## Which strain along [001] under uniaxial stress gives Mg2Si (antifluorite) the volume per atom we want?

For Mg2Si (antifluorite), which strain along [001] under uniaxial stress gives a volume per atom of 20.9 Å³, within 0.1 Å³? I find out by running PBEsol calculations in Quantum ESPRESSO 7.5. Keep in mind that the calculations cover just -1.5, 0, +1.5 and +3 %. Values in between were not computed.

The first calculation is at 0 %. It gives 21.1 Å³. With the value too high, I look at what we know: stretching a crystal usually gives it more volume. This points me to −1.5 %, and that run gives 20.9 Å³. That is within the tolerance, which ends the search.